Calculations with TPSS in VASP 6.6.1 serve to find the pressure that brings the density of GeO2 (rutile) to 6.159 g/cm³, to within 0.010 g/cm³. Calculations are available only at 0, 3, 6, 9 and 12 GPa, so the answer must be chosen from these settings.

The search begins at 0 GPa with a value of 5.940 g/cm³. The value so far is too low. Since pressure raises the density, the next run uses 3 GPa, which gives 6.018 g/cm³.

A straight line through the two latest results gives about 8.4 GPa for the target. The nearest available setting, 9 GPa, yields 6.160 g/cm³. The target of 6.159 g/cm³ is thereby reached within the tolerance, after three runs in total.